Among 14 crystals of space group I4_1/amd, we look for one with a band gap within 0.20 eV of 3.75 eV. Calculations with PBE in CP2K 2026.2 are run for one candidate at a time. From earlier calculations we know the mean nearest-neighbour distance of each candidate. These values are collected below.

| candidate | mean nearest-neighbour distance (Å) |
|---|---|
| LaGe2 | 2.82 |
| RhO2 | 2.00 |
| HfTiSe4 | 2.42 |
| LuTaO4 | 1.91 |
| Si | 2.50 |
| HfTiS4 | 2.29 |
| IrO2 | 1.99 |
| TiNbN2 | 2.14 |
| LiGaO2 | 2.00 |
| WPbO4 | 1.92 |
| ZrO2 | 2.09 |
| TaBiO4 | 1.94 |
| Sn | 3.10 |
| CsReSe4 | 2.59 |

The choice is guided by earlier results for crystals of space group I4_1/amd, in which a larger mean nearest-neighbour distance mostly comes with a smaller band gap. For the first candidate, LiGaO2, the calculation gives 2.90 eV. The result is below the target. We therefore turn to a crystal with a smaller mean nearest-neighbour distance, namely WPbO4 (1.92 Å), and obtain 3.81 eV. The search is therefore complete after two runs, and this crystal is the answer.